We look for the biaxial strain in the (010) plane that brings the density of TiTa2VC4 (Pmmm) to 10.418 g/cm³, to within 0.030 g/cm³, with PBEsol calculations run in GPAW 26.7.0. Calculations are limited to the settings -1.6, -0.8, 0, +0.8 and +1.6 %.

The first run, at +1.6 %, gives 10.008 g/cm³.
So far the result is too low, and stretching a crystal usually lowers its density. The search therefore moves to 0 % and obtains 10.278 g/cm³.
From a straight line through the last two points, the target lies at about -0.83 %. At -0.8 %, the nearest available setting, the run gives 10.417 g/cm³.
That meets the target 10.418 g/cm³ within the tolerance. Search complete after three runs.

The table lists all runs described above in the order in which they were made.

```
strain (%)	density (g/cm³)
1.6	10.008
0	10.278
-0.8	10.417
```